Which of 12 crystals that contain germanium has a density of 7.617 g/cm³, within 0.200 g/cm³? We calculate the density with SevenNet-l3i5 in SevenNet 0.13.0, one candidate at a time. We already have the mean atomic mass for all candidates. They are listed here.

```
candidate,mean atomic mass (u)
Hf2SiGeO8 (Pmmm),48.8
SiGe5 (P3m1),65.2
HfCo2Ge2 (I4/mmm),88.3
HfSi2GeO8 (I-4m2),36.3
GaGeBiSe4 (I-4m2),95.3
SiGePb2O8 (Cmm2),53.6
Si5Ge (Cmc2_1),35.5
Zn3Si2GeP6 (P31m),42.6
GeN2 (Pa-3),33.5
NiPdGe2 (P2_1/m),77.6
Si4Ge (R3m),37.0
ZnGeO3 (R3c),37.2
```

Earlier results for crystals that contain germanium give a useful rule. A higher mean atomic mass mostly comes with a higher density. So the mean atomic mass guides the choice.

For HfSi2GeO8, the first candidate, the density is 5.797 g/cm³. Too low. We move to a higher mean atomic mass and pick SiGePb2O8, whose mean atomic mass is 53.6 u. This gives 7.665 g/cm³. The result is within the tolerance of the target. We have found the crystal.